Finding the share of Cl replaced by I that gives KCl (rock salt) a target lattice parameter a

The question addressed here is what share of Cl replaced by I gives KCl (rock salt) a lattice parameter a of 6.8715 Å, to within 0.0400 Å. Each step is a calculation with PBEsol, carried out in Quantum ESPRESSO 7.5. The available settings are limited to 0, 25, 50, 75 and 100 %.

At 0 %, the starting point, the result is 6.2240 Å. An undershoot at the very first run, which used the outermost setting, leaves a single direction open. Moving one step in that direction, to 50 %, gives 6.6770 Å.

From a linear estimate the target should lie at roughly 71 %. The run is made at 75 %, the closest available setting, and returns 6.8443 Å. As this is close enough to the target of 6.8715 Å, no further runs were needed.